## Searching films that contain rhodium for a target net spin moment per atom

Among 10 films that contain rhodium, the one with a net spin moment per atom of 1.2 μB, within 0.1 μB, is sought. The net spin moment per atom is calculated for one candidate at a time, with PBE in VASP.

Earlier work provides density of states near the Fermi level for each candidate, as listed in the following table.

| candidate | crystal structure | film | DOS within 0.2 eV of the Fermi level (states/eV per atom) |
|---|---|---|---|
| Co2RhRu(110) | P4/mmm | 3.7 Å | 1.696 |
| Zr2Fe3Rh5(110) | – | 11 Å, Zr at the surface | 1.040 |
| FeRh2(001) | – | 12 Å, Fe at the surface | 1.553 |
| Co2Rh3Ir(100) | – | 13 Å, Co at the surface | 1.378 |
| FeRh(110) | CsCl type | 8.5 Å | 0.862 |
| NiRh2(001) | – | 12 Å, Ni at the surface | 1.661 |
| FeRh2Sb(100) | I4/mmm | 8.1 Å | 0.828 |
| Pd3Pt5Rh2(101) | – | 11 Å, Rh at the surface | 1.929 |
| PdPtRh(0001) | – | 14 Å, Pt at the surface | 2.023 |
| Co2Pt3Rh(101) | P4/mmm | 10.6 Å | 1.414 |

Earlier results are available for films that contain rhodium. They show that those with a higher density of states near the Fermi level mostly have a smaller net spin moment per atom, and the candidates are chosen accordingly.

For NiRh2(001), taken first, a net spin moment per atom of 0.3 μB is found. Too low a value is found. Next comes Zr2Fe3Rh5(110), whose density of states near the Fermi level is lower, at 1.040 states/eV per atom. The result is 1.2 μB. This is the crystal that was looked for, and the search ends.